Calculations with PBE in VASP 6.6.1 are used to find the share of Mn replaced by Re that gives MnInNi2 (Heusler) a volume per atom of 13.923 Å³, with a tolerance of 0.010 Å³. Runs are available at 0, 25, 50, 75 and 100 % and at no intermediate or further settings.

The first run, at 100 %, gives 14.144 Å³. With the first run at the edge of the range giving too high a value, the search could only move in one direction. 75 % was therefore used next and gave 14.135 Å³. The direction was right, but a larger step is needed. At 25 %, the result is 14.002 Å³. The last step went in the right direction but not far enough, so the next run is at 0 %. It gives 13.928 Å³. With 13.928 Å³ at 0 %, the target is met after four runs.